Li2TaNbO6 (C2): search over biaxial strain in the (001) plane for a target density

Goal: a density of 5.352 g/cm³ for Li2TaNbO6 (C2), within 0.020 g/cm³, by tuning the biaxial strain in the (001) plane. Calculations: r2SCAN in the unnamed plane-wave code. The settings open to me are -2.25, -1.5, -0.75 and 0 %, and nothing else.

Run 1 at 0 %: 5.301 g/cm³. The current value is too low, and stretching a crystal usually lowers its density. That points me to −1.5 %, which came out at 5.479 g/cm³. Drawing a straight line through the last two points puts the target near −0.43 %. At −0.75 %, the nearest available, the result is 5.390 g/cm³. The search ends here. 5.352 g/cm³ lies between what −0.75 % and 0 % give, and there is nothing available between them. Both results are outside tolerance. Closest: −0.75 %, 5.390 g/cm³. Linear estimate for the target: about −0.43 %.

Here are all the runs described above, in the order I made them.

| strain (%) | density (g/cm³) |
|---|---|
| 0 | 5.301 |
| −1.5 | 5.479 |
| −0.75 | 5.390 |